The task: find the strain along a shortest lattice vector under uniaxial stress that gives MgSn2O3 (single layer) an electron affinity of 2.44 eV, within 0.01 eV. We calculate with r2SCAN in VASP. Only a fixed set of settings is available: 0, +1, +2 and +4 %.

At 0 % the calculation gives 2.50 eV.

The first run used a setting at one end of the range and gave a value that is too high. Only settings on one side remain. The next run therefore uses +2 %, which gives 2.44 eV. This is close enough. We end the search here.